Adjusting the band gap of SnC (zinc blende) by varying the thickness of a hydrogen-capped film with (110) faces

We look for the thickness of a hydrogen-capped film with (110) faces that brings the band gap of SnC (zinc blende) to 1.79 eV within 0.07 eV, calculating with LDA in SIESTA 5.4.2. We can perform runs at 3.6, 5.3, 7.1 and 8.9 Å, but at no other settings.

We begin at 3.6 Å, which yields 3.12 eV. The value obtained at the extreme setting used first is too high. This leaves only the settings on one side to be examined, beginning with 7.1 Å, for which the calculation gives 2.15 eV. The direction was right and the step too short, so 8.9 Å is tried next and yields 1.77 eV. This value satisfies the tolerance, so the protocol stops at this point.